## Crystals that contain selenium with a chosen density

Target: a density of 7.4 g/cm³, within 0.2 g/cm³. Candidates: 16 crystals that contain selenium. Method: PBEsol in GPAW, one calculation at a time. For each candidate the mean atomic mass is available in advance:

```
candidate,structure,mean atomic mass (u)
PdSe,rock salt,92.7
TaSbSe5,I4mm,99.7
Zn2BeSeS2,P3m1,47.1
Ge5Sn2Se7,C2/m,82.4
SnPb3Se4,Cmmm,132.0
Cd2SeS,I-42d,84.0
Na5LiSe6,Amm2,49.6
CaMgInAgSe4,I-4,75.4
Sn2Pb2TeSe2S,P4/mmm,121.2
MgGeSeC,Pmm2,47.0
VPt2Te2Se4,C2/m,112.5
AlAu2BSe4,I-4,93.5
MoSe3,Imma,83.2
Hg4SeS3,Cm,122.2
CdPbSe2,P4/mmm,119.4
KTaSe3,cubic perovskite,91.4
```

The choice rests on earlier results for crystals that contain selenium. In these, the mean atomic mass and the density mostly rise together.

The first candidate is SnPb3Se4. Its density comes out at 7.9 g/cm³.

The last result is too high. So a crystal with a lower mean atomic mass is next: Hg4SeS3, with 122.2 u. It gives 7.7 g/cm³.

Draw a straight line through the last two results. The target falls at a mean atomic mass of roughly 107.5 u. Next: VPt2Te2Se4, with 112.5 u. It gives 8.6 g/cm³.

The result for VPt2Te2Se4 moved away from the target. This goes against the rule of thumb. So the mean atomic mass is not all that counts. The search goes on. Since the result is too high, the next candidate has a lower mean atomic mass. This is AlAu2BSe4, with 93.5 u. Its result: 7.3 g/cm³.

This is the crystal that was sought.